Crystals of space group Cm: crystal with a given effective hole mass

Task: among 10 crystals of space group Cm, find one with an effective hole mass of 1.729 mₑ (tolerance 0.060 mₑ). Method: r2SCAN+D3(BJ), in the unnamed code, one candidate per run. Structural relaxation was done separately, with r2SCAN. Earlier calculations give the following values of band gap for the candidates.

| candidate | band gap (eV) |
|---|---|
| Al2GaInO6 | 3.2 |
| Sc2NbSbO8 | 3.8 |
| AlIn6As7 | 0.4 |
| Al6As3P2N | 0.7 |
| Ga3In4AsP6 | 1.2 |
| Ga2In4As3P3 | 0.6 |
| Mg2Cd2Te3S | 1.7 |
| YAl2InO6 | 3.4 |
| Sc3AlGa2N6 | 2.6 |
| AlIn3AsP3 | 1.4 |

In earlier results for crystals of space group Cm, the effective hole mass is mostly larger where the band gap is larger. This is used to select among the candidates.

1. The first candidate is Sc3AlGa2N6. Its effective hole mass: 0.651 mₑ.
2. The result falls short of the target. Next: Al2GaInO6, whose band gap is larger (3.2 eV). Result: 1.102 mₑ.
3. Too low, so a crystal with a larger band gap is next: Sc2NbSbO8, with band gap 3.8 eV. It gives 6.303 mₑ.
4. The last two results, joined by a straight line, place the target near a band gap of 3.3 eV. YAl2InO6, with 3.4 eV, comes nearest and gives 1.744 mₑ.

This meets the target of 1.729 mₑ, so the search ends with this crystal.